The task: find, among 9 crystals of space group Pm, a crystal whose minimum optical phonon frequency comes within 5.00 cm⁻¹ of 22.11 cm⁻¹. Quantum ESPRESSO 7.5 computes one candidate after the other with PBEsol. Earlier calculations already give the bulk modulus of each candidate, listed below.

<table>
<tr><th>candidate</th><th>bulk modulus (GPa)</th></tr>
<tr><td>Al4PN3</td><td>153.18</td></tr>
<tr><td>Mg2ZnCdTe4</td><td>40.54</td></tr>
<tr><td>Mg2ZnCdSe4</td><td>52.54</td></tr>
<tr><td>CsRbGe2I6</td><td>8.35</td></tr>
<tr><td>MgBe3O4</td><td>181.45</td></tr>
<tr><td>Hf5GeN8</td><td>130.02</td></tr>
<tr><td>YAlIn2N4</td><td>139.05</td></tr>
<tr><td>ScAl2GaN4</td><td>179.83</td></tr>
<tr><td>Zn3CdSeS3</td><td>70.69</td></tr>
</table>

The search draws on a trend in earlier results for crystals of space group Pm. Those with a higher bulk modulus mostly show a higher minimum optical phonon frequency. ScAl2GaN4 goes first, with a minimum optical phonon frequency of 147.31 cm⁻¹. That is too high, so we pick a crystal with a lower bulk modulus: Mg2ZnCdSe4, with 52.54 GPa. It gives 40.04 cm⁻¹. A straight line through the last two results puts the target at a bulk modulus of about 31.26 GPa. Of the remaining candidates, Mg2ZnCdTe4 comes nearest with 40.54 GPa, and it gives 31.77 cm⁻¹. On a straight line, the target sits at a bulk modulus around 26.52 GPa. We pick CsRbGe2I6, whose bulk modulus of 8.35 GPa comes closest, and obtain 21.02 cm⁻¹. This is the crystal the search is after, found after four runs.